We want the change in volume per atom of SiGe2Sn (Pmm2) to be -1.88 %, give or take 0.20 %. The setting we change is the pressure. Each run is a PBE calculation in VASP 6.6.1. Keep the available settings in mind. They are 1, 2, 3 and 4 GPa, and nothing in between.

We start at 4 GPa. The result is -6.07 %. Since the first setting was at the end of the list and gave a value that is too low, the remaining settings all lie on one side. We take 3 GPa. The result is -4.76 %. A straight line through the last two points meets the target at roughly 0.8 GPa. So we try 1 GPa next. The result is -1.79 %. This is close enough to the target of -1.88 %, and we stop after three runs.